Using SIESTA with LDA, runs at several settings were made to find the thickness of a film with (001) faces at which the electron affinity of MgZnO2 (I4_1/amd) is 3.307 eV, within 0.010 eV. All calculations were done on structures that had previously been relaxed with PBEsol. Only the settings 4.3, 6.4, 8.5 and 10.6 Å were available for the runs.

At 4.3 Å, the first calculation gives 3.425 eV.

Run one used an end setting and came out too high. That leaves settings on one side only. Next is 6.4 Å, which gives 3.313 eV.

This value is sufficiently close to the target, and so no further runs were needed.